The question is at which biaxial strain in the (001) plane the density of Ti5NiPd2Si8 (Pm) comes to 5.193 g/cm³, within 0.010 g/cm³. It is settled by r2SCAN calculations run in VASP 6.6.1. Calculations are available at -2, -1, 0, +1 and +2 % and at no other settings.

Starting at 0 %: 5.318 g/cm³.

Stretching a crystal usually lowers its density. With the current value too high, that points to +2 %, which gives 5.199 g/cm³. Close enough to 5.193 g/cm³, and the search stops here.